Search among 11 crystals that contain aluminium for a volume per atom of 14.37 Å³ (tolerance 0.70 Å³). Each candidate run separately, PBE in CP2K 2026.2. Mean atomic mass of each candidate, already known:

| candidate | mean atomic mass (u) |
|---|---|
| La2TaAlO7 (Cmmm) | 54.3 |
| YAlInN3 (I4mm) | 45.5 |
| Li2AlInTe4 (I-4) | 83.3 |
| Al3Ag2 (P-3m1) | 59.3 |
| Al2InAs3 (I-4m2) | 65.6 |
| AlW3 (Immm) | 144.6 |
| Zr4AlSn (P-6m2) | 85.1 |
| TiAl3N4 (Pm) | 23.1 |
| AlCuTe2 (I-42d) | 86.4 |
| AlInSbAs (Pmm2) | 84.6 |
| AlInAs2 (R3m) | 72.9 |

Guide for the search: in earlier results for crystals that contain aluminium, volume per atom mostly rises with mean atomic mass, a higher mean atomic mass going with a larger volume per atom. Began with Al2InAs3, which gives 25.43 Å³. Too high, so the search moves to a lower mean atomic mass. YAlInN3, with 45.5 u, gives 12.52 Å³. Estimate by straight line: mean atomic mass ≈ 48.4 u. Next La2TaAlO7 (54.3 u): 14.72 Å³. Accepted as the crystal looked for. Total: three runs.